# Crystals that contain rubidium: screening by formation energy

Target: a formation energy of -2.333 eV/atom ± 0.070 eV/atom, sought among 12 crystals that contain rubidium. Each candidate is a separate r2SCAN calculation in VASP 6.6.1. Values of volume per atom from earlier calculations are listed for every candidate below.

| candidate | structure | volume per atom (Å³) |
|---|---|---|
| CsRb3As4O8 | Pm | 20.572 |
| RbIn2MoF6 | Fm-3m | 19.928 |
| Cs3RbPb4Br12 | Im-3m | 41.748 |
| RbKInCuCl6 | R-3m | 25.465 |
| Rb3Sb | Fm-3m | 43.345 |
| Rb2Pt3Se2S2 | Fmm2 | 26.564 |
| RbMgSb | P4/nmm | 34.183 |
| RbF | rock salt | 22.376 |
| Rb2AgI3 | P-3m1 | 41.537 |
| Rb3Sr | Cu3Au type | 82.584 |
| Rb2AgSbCl6 | Fm-3m | 29.891 |
| CsRbPt3S4 | Cmmm | 26.502 |

Earlier work on crystals that contain rubidium suggests that their volumes per atom and formation energies mostly rise together, a larger volume per atom going with a higher formation energy. That guided the selection here.

Starting with Rb3Sr, the calculated formation energy is 0.132 eV/atom.

To bring the value down, a candidate with a smaller volume per atom is needed. Rb2AgSbCl6, whose volume per atom is 29.891 Å³, gives -1.458 eV/atom.

The value is above the target, so CsRb3As4O8 is chosen for its smaller volume per atom of 20.572 Å³. Its result is -1.667 eV/atom.

As the result exceeds the target, the next candidate has a smaller volume per atom. RbIn2MoF6 (19.928 Å³) yields -2.290 eV/atom.

The result lies within the tolerance, which makes this the crystal being looked for.